This search looks for the biaxial strain in the (10-10) plane at which MnGaRu2 (Heusler) reaches a maximum atomic spin moment of 2.998 μB, within 0.008 μB. I ran the calculations with r2SCAN in the unnamed code. The available settings are limited to -1.5, -0.75, 0, +0.75 and +1.5 %, and I have no runs at any other value.

I started at 0 % and obtained 3.080 μB. With the value too high and only one run done, I chose -0.75 % as a probe. It gave 3.040 μB. The linear estimate from the two latest runs is -1.54 %. Taking the nearest setting, -1.5 %, I obtained 3.002 μB. The result lies within the tolerance of the target, so no further runs are needed.

Below I list the complete set of runs described so far, ordered as they were made.

| strain (%) | max. spin moment of an atom (μB) |
|---|---|
| 0 | 3.080 |
| -0.75 | 3.040 |
| -1.5 | 3.002 |